Which biaxial strain in the (001) plane brings MnCoNiPd (Pmmm) to the wanted mean nearest-neighbour distance?

This report tracks a search: we vary the biaxial strain in the (001) plane for MnCoNiPd (Pmmm) until its mean nearest-neighbour distance reaches 2.574 Å within 0.002 Å, calculating with PBEsol in VASP 6.6.1. We restrict the search to -1, -0.5, 0, +0.5 and +1 %, since the setup allows runs at these settings only.

We start at 0 % and get 2.552 Å. The current value is too low, and stretching a crystal usually moves its atoms apart. The next run therefore uses +0.5 % and returns 2.565 Å. A linear estimate from the last two runs puts the target near +0.85 %. We run the nearest available setting, +1 %, and get 2.573 Å. This falls within the tolerance, which completes the search in three runs.